The question for InP (CsCl type) is at which uniaxial strain along y its volume per atom reaches 20.76 Å³, within 0.03 Å³. We answer it with PBE calculations in the unnamed code. The calculations can be done at 0, +1.17, +2.37 and +3.41 % and at no other settings.

A first run at +3.41 % yields 21.22 Å³. Our current value was too high. Physics helps here: stretching a crystal usually gives it more volume. That fixes the side of the next setting, +1.17 %, and the run there gave 20.76 Å³. That meets the target of 20.76 Å³ within the tolerance, which ends the search after two runs.